# Volume per atom of PtIrGe2 (Pmn2_1) as a function of pressure

At which pressure does the volume per atom of PtIrGe2 (Pmn2_1) reach 15.182 Å³, within 0.040 Å³? Calculations with PBEsol in VASP answer this. Values are available at 0, 3, 6, 9 and 12 GPa. Other settings have no entries.

Run 1 is at 12 GPa. The result is 14.869 Å³. The value so far is too low. Since pressure lowers the volume per atom, the next run uses 9 GPa. It gives 15.055 Å³.

A linear estimate from the last two runs gives about 7.0 GPa. We run at the nearest setting, 6 GPa, and get 15.256 Å³. There is no setting within the tolerance. The target, 15.182 Å³, lies between the results for 6 GPa and 9 GPa. No other setting falls between these two. Of the two, 6 GPa is closer, with 15.256 Å³. A linear estimate for the target is about 7.1 GPa.